Picking one of the crystals of space group Cm by its formation energy

The search runs over 11 crystals of space group Cm. The target formation energy is -0.81 eV/atom, within 0.03 eV/atom. One candidate at a time gets a PBE+D3(BJ) calculation in the unnamed plane-wave code. The table below lists the volume per atom for each candidate. These values come from earlier calculations.

| candidate | volume per atom (Å³) |
|---|---|
| GeSn2Se5S | 23.99 |
| BiSbSe3 | 26.79 |
| TiPtTeSe3 | 22.05 |
| Mo4TeSe4S3 | 19.43 |
| Bi4Sb2Te9 | 32.96 |
| VWMo2S8 | 17.03 |
| NbW2Se3S3 | 18.85 |
| ZrHf3Se3S5 | 22.78 |
| In8Se7S | 28.92 |
| ReMo3Te3Se2S3 | 20.20 |
| Be2IBr3 | 28.58 |

Earlier results give us a hint for crystals of space group Cm. Those with a larger volume per atom mostly have a higher formation energy as well. We let this guide the choice.

Take Bi4Sb2Te9 first. It gives -0.19 eV/atom. Too high. We move to GeSn2Se5S, whose volume per atom is smaller at 23.99 Å³. That gives -0.31 eV/atom. Above target. We go to VWMo2S8, with its smaller volume per atom of 17.03 Å³, and get -0.99 eV/atom. Fit a line through the two latest results. It suggests a volume per atom of roughly 18.87 Å³. Among the rest, NbW2Se3S3 is closest with 18.85 Å³. That gives -0.85 eV/atom. A linear estimate from the last two points says the volume per atom should be about 19.37 Å³. The closest remaining candidate is Mo4TeSe4S3, with 19.43 Å³. Its result is -0.74 eV/atom. Start with the rule that guided the search. Combined with our results, it says the volume per atom should lie between 18.85 Å³ and 19.43 Å³. Then compare that with the candidates still untried. There is no overlap. The nearest we came was -0.85 eV/atom, for NbW2Se3S3. So we stop here without finding the crystal we wanted.